Biaxial strain in the (0001) plane as a control on the minimum direct gap of KBrO3 (R3m)

We ask at which biaxial strain in the (0001) plane the minimum direct gap of KBrO3 (R3m) reaches 3.698 eV, within 0.009 eV, and answer this with calculations using WC in GPAW 26.7.0. A prior relaxation with r2SCAN supplies the crystal structures for these calculations. We restrict the runs to 0, +1.2, +2.4 and +3.6 %, and no intermediate settings are computed.

The search starts at 0 %, where the result is 3.640 eV. The initial run, at the extreme setting, undershoots. Since nothing lies further out, the search continues inward with +1.2 %, which returns 3.695 eV. The value now falls within the tolerance, which ends the search after two runs.